The question is which biaxial strain in the (001) plane brings the density of TiC (rock salt) to 5.02 g/cm³, within 0.01 g/cm³. Each run uses PBEsol in Quantum ESPRESSO. Available settings for runs: -1.6, -0.8, 0, +0.8 and +1.6 %, and none in between.

The first run, at +1.6 %, gives 4.90 g/cm³. The current value is too low. As stretching a crystal usually lowers its density, the search steps to +0.8 % and obtains 4.96 g/cm³.

A straight line through the last two runs reaches the target at about 0.00 %. The nearest available setting, 0 %, gives 5.02 g/cm³. This is within tolerance of the target, 5.02 g/cm³, and the search ends after three runs.